This section records a search among 12 lead-doped crystals that contain copper for one with a substitution energy of 1.76 eV, within 0.08 eV. Each candidate was calculated in turn with PBE in GPAW 26.7.0. Earlier calculations give the distance to the site's neighbours of all candidates, as listed below.

```
candidate	crystal structure	defect	mean distance to neighbours (Å)
MgCuP	Pnma	Pb-doped, cell of 24 atoms	2.757
CaCuP	P6_3/mmc	Pb-doped, cell of 24 atoms	2.672
Hf2Al3Cu	R-3m	Pb-doped, cell of 24 atoms	2.760
GaCd2CuSe4	I-42m	Pb-doped, cell of 32 atoms	2.814
In2CuAgTe4	I-4	Pb-doped, cell of 32 atoms	3.020
AlNiCuAg	F-43m	Pb-doped, cell of 32 atoms	2.749
Al3CuRu	I4mm	Pb-doped, cell of 25 atoms	2.843
Zn2AlCuSe4	I-42m	Pb-doped, cell of 32 atoms	2.789
AlInCu2S4	I-4	Pb-doped, cell of 32 atoms	2.793
InCuSeS	R3m	Pb-doped, cell of 28 atoms	2.903
Cu2ZnSnS4	I-4	Pb-doped, cell of 32 atoms	2.779
GaInCu2S4	I-4	Pb-doped, cell of 32 atoms	2.788
```

For lead-doped crystals that contain copper, earlier results indicate that a larger distance to the site's neighbours mostly goes with a smaller value of substitution energy, and I chose the candidates with this in mind. For the first candidate, Pb-doped CaCuP, the substitution energy is 2.65 eV. The result lies above the target, so the next candidate was Pb-doped Cu2ZnSnS4, with a larger distance to the site's neighbours of 2.779 Å. Its result is 1.38 eV. The linear estimate from the last two results is a distance to the site's neighbours of about 2.747 Å. Among the remaining crystals, Pb-doped AlNiCuAg with 2.749 Å is nearest, and its result is 1.95 eV. A straight line through the last two results puts the target at a distance to the site's neighbours of about 2.759 Å. Of the remaining candidates, Pb-doped Hf2Al3Cu comes closest (2.760 Å), and it gives 1.75 eV. This crystal meets the target of 1.76 eV, and I ended the search here.